### Adjusting the biaxial strain in the (111) plane to set the volume per atom of AsTe (rock salt)

At which biaxial strain in the (111) plane does the volume per atom of AsTe (rock salt) reach 25.96 Å³, within 0.02 Å³? Calculations with PBE in VASP answer this. For this question the available settings are -1, -0.5, 0, +0.5 and +1 %, and the answer must be drawn from among them.

At 0 %, the starting point, the result is 26.12 Å³. The value so far is too high. Since stretching a crystal usually gives it more volume, the next setting lies on the side that corrects this, and it is -1 %. It gives 25.96 Å³. The target of 25.96 Å³ is thus met within the tolerance, and the search ends.